### Which strain along [11-20] under uniaxial stress brings ZnGeO3 (R3c) to the target transverse strain?

This part looks for the strain along [11-20] under uniaxial stress that gives ZnGeO3 (R3c) a transverse strain of 0.280 %, within 0.050 %. All runs use rigid-ion Morse in LAMMPS. We can only run the calculation at -2, -1, +1 and +2 %.

Our first run is at -2 % and gives 0.575 %. The value so far is too high. Since a crystal that is stretched in one direction usually shrinks across it, the next setting to try is -1 %, which gave 0.279 %. That falls within the tolerance, which finishes the search after two runs.